# Locating the biaxial strain in the (11-20) plane at which Al2CuAg (R3m) attains a given volume per atom

At what biaxial strain in the (11-20) plane does the volume per atom of Al2CuAg (R3m) reach 15.94 Å³, within 0.03 Å³? We answer this with PBE calculations in VASP. Runs are limited to -2, -1, 0, +1 and +2 %, and no intermediate settings are available.

Starting at 0 %, we obtain 15.59 Å³. Physically, stretching a crystal usually gives it more volume. As the value so far is too low, the next run was made with +2 %, which yields 15.94 Å³. With this, the target of 15.94 Å³ is met within the tolerance, and the search stops here.